## Search for a target band gap among crystals that contain scandium

This entry documents a search among 13 crystals that contain scandium for a band gap of 3.7 eV (tolerance 0.2 eV), evaluating candidates individually with LDA in GPAW.

Each candidate's volume per atom has already been calculated. The values are given in the table below.

```
candidate              volume per atom (Å³)
Sc2SeO2 (I-4m2)                        15.4
ScTaSi2O8 (I-4m2)                      10.1
ScAlIr2 (P4/mmm)                       14.4
ScAuSi (half-Heusler)                  18.7
Mg3Sc (Cu3Au type)                     21.5
ScAlPd2 (Heusler)                      15.2
YSc2InN4 (P4mm)                        12.0
ScAlMgO4 (Imma)                        10.4
LiSc (P4/mmm)                          20.2
ScAlAg2 (Heusler)                      16.7
LaScO3 (P3m1)                          13.1
NaScO2 (R-3m)                          11.1
ScAuGe (P6_3mc)                        17.7
```

Among crystals that contain scandium, a larger volume per atom has mostly gone with a smaller band gap in earlier results, and the search uses this as a guide.

1. The search starts with ScAlPd2, which gives 0.0 eV.
2. This result is too low. A crystal with a smaller volume per atom is therefore next. This is ScTaSi2O8, with a volume per atom of 10.1 Å³. It gives 3.7 eV.

With this result the target of 3.7 eV is met within the tolerance, and this crystal is therefore the answer.